**Finding the pressure at which Ge (Ia-3) reaches a target maximum zone-centre phonon frequency without LO shift**

At what pressure is the maximum zone-centre phonon frequency without LO shift of Ge (Ia-3) 209 cm⁻¹, to within 1 cm⁻¹? We find out with SevenNet-0 calculations in SevenNet. Runs are possible only at 0, 1, 2, 3 and 4 GPa.

Starting at 3 GPa, the calculation returns 206 cm⁻¹. The value lies below the target, and a single point gives no direction. We therefore try 2 GPa and get 198 cm⁻¹. That step went in the wrong direction. A run on the opposite side, at 4 GPa, gives 213 cm⁻¹. The search ends without a match. The target of 209 cm⁻¹ lies between the results for 3 GPa and 4 GPa, two neighbouring settings, yet both miss by more than the tolerance. 3 GPa comes closest and gives 206 cm⁻¹. Linear interpolation puts the target at about 3.4 GPa.